The question taken up next concerns Mg2SiSnN4 (I-4): which strain along [001] under uniaxial stress gives it a minimum direct gap of 2.35 eV, to within 0.01 eV? It is settled by calculations with LDA in VASP 6.6.1. Geometries were taken from an earlier relaxation with PBE. Calculations are available at -1.6, -0.8, 0, +0.8 and +1.6 % and at no other settings.

At 0 %, the starting point, the result is 2.31 eV. The value falls short of the target, but one run alone does not reveal which way the setting should change. A second run at -1.6 % gives 2.35 eV. That is close enough to the target of 2.35 eV, so no further run is needed.